At which biaxial strain in the (100) plane does the volume per atom of Sc3AlInN5 (Cm) reach 11.9 Å³, within 0.1 Å³? Calculations with PBE in VASP answer this. Only the settings 0, +1.2, +2.4 and +3.6 % are available for a run, and the search stays within them.

The search begins at 0 %, which gives 11.3 Å³. The current result is too low. Since stretching a crystal usually gives it more volume, the next run moves to +1.2 %, which gives 11.5 Å³.

The last two runs, joined by a straight line, point to about +3.6 %. At +3.6 %, the nearest available setting, we find 11.9 Å³. This lies within the tolerance, so the search stops after three runs.